Finding the biaxial strain in the (0001) plane at which Si3N4 (P31c) reaches a given band gap

This search looked for the biaxial strain in the (0001) plane that brought the band gap of Si3N4 (P31c) to 7.5 eV, with a tolerance of 0.1 eV, using GLLB-SC in GPAW. Structural relaxation had been done earlier with PBE, and those structures were used as input. Calculations could be carried out only at -2.25, -1.5, -0.75 and 0 %.

A first calculation was made at -2.25 %. The result was 7.9 eV.

A value that was too high came from the first run, which had used the setting at the end of the range. The search therefore continued with -1.5 % on the only side left, and this run gave 7.7 eV.

A straight line through the last two runs reached the target at about -0.75 %. The nearest setting available was -0.75 %, which gave 7.5 eV.

This value was accepted as within the tolerance, which ended the search.